Screening crystals that contain calcium by minimum direct gap

Among 10 crystals that contain calcium, one with a minimum direct gap of 9.9 eV is sought. The tolerance is 0.2 eV. Candidates are calculated one after the other with B3PW91 in VASP. Relaxation of the structures was done first, with r2SCAN.

Known values of the mean atomic mass for the candidates are these.

| candidate | structure | mean atomic mass (u) |
|---|---|---|
| CaF2 | fluorite | 26.02 |
| Ca2SiGeN4 | I-4 | 29.61 |
| CaCl2 | fluorite | 36.99 |
| CaCl2 | Pnnm | 36.99 |
| CaCl2 | rutile | 36.99 |
| CaF2 | Pnnm | 26.02 |
| Ca2SeS | P4/mmm | 47.80 |
| CaF2 | Pnma | 26.02 |
| Ca3PbF8 | Pm-3m | 39.95 |
| CaCl2 | Pbcn | 36.99 |

The candidates are crystals that contain calcium. For such crystals that contain calcium, earlier results link a higher mean atomic mass with a smaller minimum direct gap in most cases. The choice relies on this link.

First candidate: CaCl2 (fluorite). The calculation gives 6.7 eV.

The result is too low. Next comes CaF2 (fluorite), with a lower mean atomic mass of 26.02 u. Its value is 10.0 eV.

It matches the target of 9.9 eV. The search stops after two runs.